### Dependence of the density of KIr4O8 (I4/m) on the biaxial strain in the (001) plane and choice of a working point

At which biaxial strain in the (001) plane does the density of KIr4O8 (I4/m) reach 9.842 g/cm³, within 0.020 g/cm³? This is answered by calculations with PBE in VASP. Calculations are available only at the following settings: -3, -2, -1 and 0 %.

At −1 %, the starting point, the calculation gives 9.673 g/cm³.

So far the result is too low. It is known that stretching a crystal usually lowers its density. The search therefore continues with −2 %, and the calculation returns 9.834 g/cm³. That is within the tolerance, and no further run is needed.